Target: density of AlGa2InO6 (R3) equal to 5.98 g/cm³ ± 0.01 g/cm³, varying the biaxial strain in the (0001) plane. Method: MACE-MPA-0, run in MACE. Only the settings -1, -0.5, 0, +0.5 and +1 % can be computed.

At -0.5 % the calculation yields 6.09 g/cm³. The setting +0.5 % is chosen next, since the value so far is too high and stretching a crystal usually lowers its density. The calculation at +0.5 % gives 6.01 g/cm³. Assuming a straight line through the last two results, the target lies near +0.87 %. The run is made at the closest available setting, +1 %, and gives 5.97 g/cm³. With this result the target of 5.98 g/cm³ is reached within the tolerance, and the search stops.